We want the share of S replaced by Te that brings the volume per atom of SiS2 (Ibam) to 33.47 Å³, give or take 0.50 Å³. Calculations with rev-vdW-DF2, run in VASP 6.6.1, are used to find it. The set-up allows 0, 12.5, 50, 75 and 100 % only, so any answer has to come from one of these.

At 75 % the calculation returns 32.11 Å³. The result falls short of the target, but one run alone says nothing about the direction, so 50 % is tried next and gives 29.88 Å³. By a linear estimate the target sits at about 90 %, so the next run is at the nearest available setting, 100 %. Result: 33.49 Å³. That is near enough to 33.47 Å³. Search finished after three runs.